In this protocol the mean nearest-neighbour distance of 13 crystals of space group P6/mmm is calculated one crystal after the other with r2SCAN+D3(BJ) in VASP until one of them reaches 2.7252 Å within 0.0300 Å. The table below gives the known mean atomic mass of all candidates.

```
candidate  mean atomic mass (u)
SrAu5                     178.7
BaSb2                     127.0
WSe3                      105.2
BaSi2                      64.5
BaAu2                     177.1
BaAs2                      95.7
RbAu5                     178.4
BaAu5                     187.0
Si2Sn                      58.3
ZnBi2                     161.1
TlBi2                     207.4
InBi2                     177.6
BaC2                       53.8
```

Among crystals of space group P6/mmm, a higher mean atomic mass has in earlier results mostly gone together with a larger mean nearest-neighbour distance. The search uses this to decide which candidate to try.

1. We begin with ZnBi2, and the calculation gives 3.1856 Å.
2. Because the last result is too high, we move to BaAs2, whose mean atomic mass of 95.7 u is lower. The calculation yields 2.9474 Å.
3. This is too high, so the next candidate should have a lower mean atomic mass. We choose Si2Sn, whose mean atomic mass is 58.3 u, and obtain 2.6180 Å.
4. The straight line through the last two results hits the target near 70.5 u in mean atomic mass. Of the crystals left, BaSi2 is nearest, with 64.5 u. It comes out at 2.7385 Å.

That agrees with the target of 2.7252 Å closely enough, so this is the crystal in question, and the search stops.